## Target formation energy: a search through crystals that contain titanium

Goal: among 13 crystals that contain titanium, a crystal with a formation energy of -0.325 eV/atom (within 0.060 eV/atom). Each candidate was run singly with PET-MAD-S 1.6 in UPET 0.3.1.

Values of mean nearest-neighbour distance from earlier calculations, one per candidate:

```
candidate   structure  mean nearest-neighbour distance (Å)
Ti3Pd           Pm-3n                                 2.60
HfTi7S8         P-6m2                                 2.49
LaTiSi2        Pmn2_1                                 2.64
Ti3SiB2      P6_3/mmc                                 2.30
ZrHf2TiN2        Amm2                                 2.16
TiPdGe          P-62m                                 2.56
Ti3Cu           Pm-3n                                 2.56
HfTi2Nb2N5       R-3m                                 2.16
HfTi2WSi4          Pm                                 2.48
TiCu4W3          I4mm                                 2.59
Hf3Ti2NbC6       C2/m                                 2.24
TiZnCdPd         Pmm2                                 2.72
Ti3Al        P6_3/mmc                                 2.82
```

The next candidate was chosen using earlier results for crystals that contain titanium, in which a larger mean nearest-neighbour distance mostly came with a higher formation energy.

The search began with HfTi2Nb2N5. Result: -1.635 eV/atom.

Since the value was too low, the next candidate needed a larger mean nearest-neighbour distance. LaTiSi2, at 2.64 Å, was run and gave -0.656 eV/atom.

A straight line through the last two results put the target at a mean nearest-neighbour distance of about 2.80 Å. Of those left, Ti3Al came nearest (2.82 Å) and gave -0.322 eV/atom.

That matched the target of -0.325 eV/atom within the tolerance, and the search among crystals stopped here.